Using PET-OMAD-S in UPET 0.3.1, I look for the share of Br replaced by H at which KBr (rock salt) reaches a transverse speed of sound of 2.3 km/s, within 0.1 km/s. Runs are available at 0, 25, 75 and 100 % and at no other settings.

The first run, at 0 %, gives 1.7 km/s. My first run used the setting at one end of the range, and its result came out too low. That leaves only settings on one side, so I ran 25 % next, which gives 1.9 km/s. Drawing a straight line through the last two results puts the target near 75 %. At 75 %, the nearest setting, I obtain 2.3 km/s. It matches the target of 2.3 km/s within the tolerance. Search complete.